**Finding the biaxial strain in the (0001) plane that gives WMoSe4 (P-6m2) a chosen minimum direct gap**

At which biaxial strain in the (0001) plane does the minimum direct gap of WMoSe4 (P-6m2) reach 1.27 eV, within 0.01 eV? Calculations with LDA in FLEUR answer this. The crystal structures were relaxed beforehand with PBE+D3(BJ), a different method from the one used for these values. Calculations are available only at the following settings: 0, +0.75, +1.5 and +2.25 %.

The search begins at 0 %, where the result is 1.34 eV. Since the first run already sat at one end of the range of settings and its value was too high, the remaining candidates all lie on one side of it. Of these, +1.5 % comes next, and it gives 1.20 eV. A straight line through the last two runs reaches the target at about +0.75 %. The nearest available setting is +0.75 %, which gives 1.27 eV. That is close enough to 1.27 eV, and the search stops after three runs.